# Zr3HfO8 (Amm2): finding the right biaxial strain in the (001) plane for a target mean nearest-neighbour distance

So for Zr3HfO8 (Amm2), we're looking for the biaxial strain in the (001) plane where the mean nearest-neighbour distance comes out at 2.056 Å, within 0.001 Å. The runs are PBEsol, done in VASP. Runs are possible at -1.5, -0.75, 0, +0.75 and +1.5 %. That's the full list.

At 0 %, the result is 2.071 Å. That's our starting point. The last value was too high. We know stretching a crystal usually moves its atoms apart. That tells us the side to search. -0.75 % is next, and it gives 2.064 Å. A linear estimate from the last two runs says about -1.61 %. Closest available is -1.5 %. It gives 2.056 Å. That is close enough to 2.056 Å. The search is done after three runs.